Calculations with PBE, performed in the unnamed code, are used to locate the biaxial strain in the (0001) plane at which Si3N4 (P6_3/m) has an in-plane stress of −3.65 GPa, within 0.80 GPa. Within this study, a crystal can be computed at -1.5, -0.75, +0.75 and +1.5 % only.

At +1.5 %, the starting point, the calculation returns 7.82 GPa. It is well established that more stretching needs more tensile stress. As the current result was too high, the setting −0.75 % was the sensible next choice, and it returned −4.10 GPa. The value is acceptably close to −3.65 GPa, and no further runs are required. An interpolation between the calculated points places the exact value of −3.65 GPa near −0.665 %.